The aim here is to find the pressure that gives PtS (P4_2/mmc) a minimum direct gap of 0.437 eV within 0.007 eV. All calculations were done with PBEsol+SOC in VASP. The crystal structures had been relaxed with PBEsol before these calculations. Only 0, 3, 6 and 12 GPa can be used as settings.

I started at 0 GPa, which gives 0.385 eV.

The value from the first run, taken at an end of the range, was too low. The settings left to try all lie on the same side of it. Of these, 3 GPa is next, with a result of 0.436 eV. This is within the tolerance of the target, so I stopped the search here.